Determination of the biaxial strain in the (001) plane at which Ga2InAs3 (I-4m2) attains a specified volume per atom

For Ga2InAs3 (I-4m2), the biaxial strain in the (001) plane is to be found at which the volume per atom equals 24.76 Å³ within 0.04 Å³. Runs are made with PBEsol in VASP. Calculations are available only at the settings -1.2, 0, +1.2 and +2.4 %.

A first calculation is made at -1.2 %, with the result 24.16 Å³.

The current value being too low, the next setting is taken on the side indicated by the fact that stretching a crystal usually gives it more volume. At 0 %, 24.47 Å³ is found.

From a straight line through the two latest points, the target is expected at about +1.1 %. A run at +1.2 %, the nearest possible setting, gives 24.77 Å³.

Agreement with the target within the tolerance is reached, and the search is closed, three runs having been made.